For Mg2GeO4 (spinel), the biaxial strain in the (110) plane giving a band gap of 4.8 eV, to within 0.1 eV, was sought through a series of calculations with HSE06@PBE in GPAW. Before these calculations, all structures had been relaxed using PBEsol. Calculations could be carried out only at -1, 0, +1 and +2 %.

A first calculation at 0 % yielded 5.1 eV. With the result too high and no direction yet known, the next run was placed at +2 %. It gave 4.8 eV. With this value inside the tolerance, the search was complete after two runs.